# Which of the crystals that contain calcium reaches a target volume per atom

The aim is to find, among 12 crystals that contain calcium, a crystal with a volume per atom of 11.783 Å³ within 0.700 Å³. Candidates are calculated one after another with PBEsol in the unnamed plane-wave code.

Each candidate is listed here with its mean atomic mass, which needs no new calculation.

| candidate | mean atomic mass (u) |
|---|---|
| CaVO3 (Pnma) | 27.8 |
| Ca3GeSe4 (Pmmm) | 63.6 |
| CaZnC2O6 (R-3) | 22.5 |
| CaCuAuSn2 (P2/m) | 107.6 |
| Sr2CaF6 (Immm) | 36.6 |
| CaPb2 (Pnma) | 151.5 |
| CaCuAuSn2 (P-1) | 107.6 |
| SrCaRu2O6 (I-42m) | 42.6 |
| CaSeO4 (I4_1/a) | 30.5 |
| CaHfF6 (Fm-3m) | 41.6 |
| Ca4In4SbAs3 (R3m) | 80.5 |
| Ca3Ag3As2P (P-6) | 69.4 |

For crystals that contain calcium, earlier results suggest that the mean atomic mass and the volume per atom tend to rise together. Candidates with a higher mean atomic mass are therefore expected to have a larger volume per atom.

For Ca3Ag3As2P, the first candidate, the calculated volume per atom is 20.096 Å³.

This is too high, so a crystal with a lower mean atomic mass is tried next: CaZnC2O6, whose mean atomic mass is 22.5 u. It gives 10.643 Å³.

A linear estimate based on the last two results points to a mean atomic mass of about 28.2 u, and CaVO3, the nearest remaining candidate at 27.8 u, yields 10.443 Å³.

For CaVO3, the result moved away from the target. This shows that the mean atomic mass is not the whole story. The search goes on from here. To bring the value up, the search moves to a higher mean atomic mass. With 36.6 u, Sr2CaF6 is chosen, and it gives 15.015 Å³.

Next comes CaSeO4, whose mean atomic mass of 30.5 u is closest to the linear estimate of 30.4 u. Its result is 12.276 Å³.

This crystal meets the target within the tolerance, which ends the search after five runs.